### Target maximum zone-centre phonon frequency without LO shift of ZnCdO2 (P4/mmm): scan over biaxial strain in the (100) plane

Calculations with LDA in SIESTA 5.4.2 were run for ZnCdO2 (P4/mmm) to find the biaxial strain in the (100) plane giving a maximum zone-centre phonon frequency without LO shift of 513 cm⁻¹, within 3 cm⁻¹. The available settings were 0, +1.2, +2.4 and +3.6 %, and no runs were made at other values.

The first run, at +1.2 %, gave 479 cm⁻¹. Because the value was too low and one run could not tell the direction, the next run was placed at +2.4 %. It gave 455 cm⁻¹. The last two runs, joined by a straight line, pointed to about -0.5 %. The next run was therefore made at 0 %, the nearest available setting, and gave 513 cm⁻¹. That result was close enough to 513 cm⁻¹, so the search stopped after three runs.